SevenNet 0.13.0 calculations with SevenNet-l3i5 guide the search. The target is a volume per atom of 12.408 Å³ for LaTi2BiO6 (R32), within 0.010 Å³. We vary the biaxial strain in the (0001) plane. Only a fixed set of settings is available: -0.8, 0, +0.8 and +1.6 %.

At −0.8 % the calculation gives 12.331 Å³.

Our current result is too low. Because stretching a crystal usually gives it more volume, we choose 0 % next. That run gives 12.404 Å³. That is close enough to 12.408 Å³, and we stop here after two runs.